Worked example: searching crystals that contain titanium for a given minimum direct gap

Problem: which of 14 crystals that contain titanium has a minimum direct gap of 5.0 eV, within 0.2 eV? The minimum direct gap is calculated for one candidate at a time with HSEsol in VASP. Structural relaxation was not part of these runs: it had been done before with r2SCAN. The table gives the known mean atomic mass of the candidates.

```
candidate            mean atomic mass (u)
Ba3ZrTi2O9 (Pmm2)                    49.5
TiMnO3 (R3c)                         30.2
Sr3ZrTi2O9 (P4/mmm)                  39.6
TiO2 (P3_221)                        26.6
ZrTiPb2O6 (Pmm2)                     64.9
Sr2TiSnO6 (I4/m)                     43.8
TiPt2SnS8 (C2/m)                     67.8
TiGeO4 (P6_3mc)                      30.7
HfTiS4 (I-4m2)                       59.1
Ti2SnPb3O9 (P4/mmm)                  65.3
ZrTi2GeO8 (Cm)                       32.3
TiGe2SnO6 (Fm-3m)                    40.8
Ba2TiSnO6 (Fm-3m)                    53.7
TiSi2GeO8 (P3m1)                     25.4
```

To guide the choice, we use a trend from earlier results for crystals that contain titanium: those with a higher mean atomic mass mostly have a smaller minimum direct gap.

The first candidate is HfTiS4, whose minimum direct gap comes out as 0.9 eV. To bring the value up, the next candidate has a lower mean atomic mass: TiSi2GeO8 (25.4 u). It returns 6.3 eV. By a straight line through the two latest results, the target lies near a mean atomic mass of 33.5 u. Trying ZrTi2GeO8 (32.3 u) gives 4.4 eV. The last two results, joined by a straight line, point to a mean atomic mass of about 30.1 u. Nearest among those left is TiMnO3 (30.2 u), which yields 3.1 eV. The value for TiMnO3 went the wrong way, which shows that mean atomic mass alone does not decide the outcome. We go on. As the value falls short of the target, the next candidate should have a lower mean atomic mass. This is TiO2, at 26.6 u, which gives 5.0 eV. So TiO2 is the answer, with 5.0 eV, found after five runs.